To determine the biaxial strain in the (001) plane at which Si3Ge (P-4m2) attains a volume per atom of 20.414 Å³, within 0.030 Å³, a series of r2SCAN calculations was carried out in GPAW 26.7.0. Only the settings -2.4, -1.6, -0.8 and 0 % can be examined, as the runs are restricted to these values.

The value obtained at 0 %, the starting point, is 20.823 Å³. It is known that stretching a crystal usually gives it more volume. As the result so far was too high, the search continued with -0.8 %, yielding 20.610 Å³. Drawing a straight line through the last two points suggests a setting of about -1.54 %. The calculation at -1.6 %, the nearest possible value, gives 20.396 Å³. This lies within the tolerance, and the search ended there.